For VOF (R-3), I searched for the biaxial strain in the (0001) plane that brings the density to 4.502 g/cm³ ± 0.010 g/cm³. All runs used MACE-MPA-0+D3(BJ) in MACE 0.3.16. My runs are restricted to a fixed set of settings, namely -1.6, -0.8, 0, +0.8 and +1.6 %.

The first run, at 0 %, gave 4.450 g/cm³. So far the result is too low. It is known that stretching a crystal usually lowers its density. On that basis I continued with −0.8 %, which gave 4.499 g/cm³. The result lies within the tolerance of the target, so no further runs are needed.